Among 10 crystals that contain scandium, which one has a maximum zone-centre phonon frequency without LO shift equal to 211.3 cm⁻¹, to within 20.0 cm⁻¹? We answer this by calculating the maximum zone-centre phonon frequency without LO shift of candidates in turn, using PBEsol in the unnamed plane-wave code.

The table below gives the bulk modulus of each candidate, taken from earlier calculations.

| candidate | bulk modulus (GPa) |
|---|---|
| Sc3InO (Pm-3m) | 108.08 |
| Sc2ZnGa (P4/mmm) | 85.74 |
| ScGa5N6 (R3) | 177.08 |
| ScAl2 (cubic Laves) | 92.52 |
| Sc4InN5 (Immm) | 205.55 |
| Sc6O (P-31m) | 71.74 |
| Sc5As4Se (I4/m) | 92.87 |
| Sc3GaInN5 (Imm2) | 205.12 |
| Sc2AlGaO6 (P-6m2) | 200.48 |
| LaScPb (I4/mmm) | 57.48 |

Earlier results for crystals that contain scandium show that those with a higher bulk modulus mostly have a higher maximum zone-centre phonon frequency without LO shift. We use this to guide the choice. Take Sc2ZnGa first. Its calculated maximum zone-centre phonon frequency without LO shift is 281.1 cm⁻¹. Too high, so a lower bulk modulus is wanted. We take LaScPb (57.48 GPa), which yields 203.2 cm⁻¹. This is the crystal we were looking for, so the search ends here.